Which strain along [1-100] under uniaxial stress brings the uniaxial stress of BP (P6_3/mmc) to -1.6 GPa, within 0.4 GPa? Calculations with vdW-DF-cx in SIESTA can answer this. Please keep in mind that only -1, -0.5, +0.5 and +1 % can be computed. Intermediate settings are not accessible.

At +1 %, the calculation gives 3.7 GPa.

Because more stretching needs more tensile stress, and the current value is too high, the appropriate next step is -0.5 %. The run there gives -1.9 GPa.

This meets the target within the tolerance. The search is complete after two runs.

If one interpolates between the runs, a value of exactly -1.6 GPa corresponds to about -0.420 %.